# Search among crystals of space group I-4 that contain nitrogen for a target maximum zone-centre phonon frequency without LO shift

Using PET-OMat-S in UPET 0.3.1, we searched among 16 crystals of space group I-4 that contain nitrogen for one whose maximum zone-centre phonon frequency without LO shift is 724.4 cm⁻¹, allowing a deviation of 10.0 cm⁻¹, and calculated the candidates one by one.

As a starting point, the bulk modulus of each candidate, obtained in earlier calculations, is given in the table below.

<table>
<tr><th>candidate</th><th>bulk modulus (GPa)</th></tr>
<tr><td>Sc2AlGaN4</td><td>155</td></tr>
<tr><td>Si4GePbN8</td><td>203</td></tr>
<tr><td>TiSi4GeN8</td><td>219</td></tr>
<tr><td>ZnBeGe2N4</td><td>173</td></tr>
<tr><td>Zr5SiN8</td><td>111</td></tr>
<tr><td>ScAl2GaN4</td><td>166</td></tr>
<tr><td>ZrSi4GeN8</td><td>205</td></tr>
<tr><td>ZrSi5N8</td><td>218</td></tr>
<tr><td>Hf5GeN8</td><td>109</td></tr>
<tr><td>HfSi5N8</td><td>220</td></tr>
<tr><td>Ge5SnN8</td><td>164</td></tr>
<tr><td>HfSn5N8</td><td>100</td></tr>
<tr><td>SiGe5N8</td><td>193</td></tr>
<tr><td>GeSn5N8</td><td>90</td></tr>
<tr><td>Mg2SiSnN4</td><td>141</td></tr>
<tr><td>Si5PbN8</td><td>213</td></tr>
</table>

Earlier results for crystals of space group I-4 that contain nitrogen show that those with a higher bulk modulus mostly also have a higher maximum zone-centre phonon frequency without LO shift, and this was used to guide the choice of candidates.

Our starting point was Zr5SiN8, for which the calculation gave 774.0 cm⁻¹. This is too high, so we turned next to a crystal with a lower bulk modulus, namely GeSn5N8, whose bulk modulus is 90 GPa. It gave 720.9 cm⁻¹. With this result the sought crystal had been found, and no further candidates were examined.